Finding the share of S replaced by Se that gave CuS2 (Pnnm) a set lattice parameter b

Task: find the share of S replaced by Se at which the lattice parameter b of CuS2 (Pnnm) reached 6.173 Å, within 0.020 Å. Calculations were run with PBE in VASP 6.6.1. The runs were limited to 0, 25, 50, 75 and 100 %. No other settings were possible.

The series began at 50 %, with a result of 6.052 Å. Too low. With only one point the direction was not known, so a second run followed at 75 %, giving 6.174 Å. This result was close enough to the target of 6.173 Å, within the tolerance, and the search was finished. For exactly 6.173 Å, interpolation between the runs gave a setting of about 74.8 %.